We look for the pressure that brings the volume per atom of Ni2BrN (P3m1) to 13.19 Å³, within 0.08 Å³, using PBEsol calculations in VASP 6.6.1. Each candidate setting must come from this list: 0, 5, 10, 15 and 20 GPa.

At 20 GPa, the calculation returns 12.11 Å³. The current value is too low. It is known that pressure lowers the volume per atom, so the search shifts to 10 GPa and finds 12.80 Å³. A linear estimate places the target around 4.3 GPa. We take the nearest setting, 5 GPa, and obtain 13.23 Å³. That is within the tolerance, so the search stops here.